# Finding the biaxial strain in the (0001) plane that gives SiO2 (P3_221) a chosen band gap

At which biaxial strain in the (0001) plane does the band gap of SiO2 (P3_221) reach 5.60 eV, to within 0.01 eV? Calculations with LDA in ABINIT 10.8.3 answer this. The structures used here were relaxed in advance at the PBE level. Runs are possible only at -2.4, -1.2, 0, +1.2 and +2.4 %.

Starting at +2.4 %, the value comes out at 5.33 eV. The first run used the setting at one end of the range, and its value was too low. Only settings on one side remain, so 0 % is next. It gives 5.48 eV. A straight line through the last two runs reaches the target at about -1.9 %. The nearest available setting, -2.4 %, gives 5.60 eV. That meets the target of 5.60 eV within the tolerance, so no further runs are needed.